We want to find, among 13 crystals that contain titanium, one with a density of 9.000 g/cm³, give or take 0.100 g/cm³. Candidates are calculated one after another with SevenNet-l3i5 in SevenNet 0.13.0. The table below gives the mean atomic mass of each candidate, which is already known.

```
candidate	mean atomic mass (u)
Ti3WC4 (R-3m)	47
Hf3TiO8 (Amm2)	59
TiBO3 (R-3c)	21
Ti3Co5 (Im-3m)	55
La2TiBiO6 (P4/mmm)	63
CaTi2PbO6 (Pmm2)	44
Zr2HfTi2N5 (R-3m)	53
Hf2TiSiO8 (Imm2)	47
TiSiGe (C2/c)	50
HfTiN2O (Cc)	54
Sr3TiRuO7 (I4mm)	44
Zr3HfTi2N6 (P-3m1)	53
Ti2Co3Ir3 (R-3m)	106
```

Earlier results for crystals that contain titanium show that those with a higher mean atomic mass mostly have a higher density, which guides the choice.

1. For Ti3WC4, the first candidate, the calculated density is 7.590 g/cm³.
2. This is below the target, so we move to a crystal with a higher mean atomic mass, namely Hf3TiO8 (59 u), which gives 8.952 g/cm³.

This is the crystal we were looking for, so the search ends here.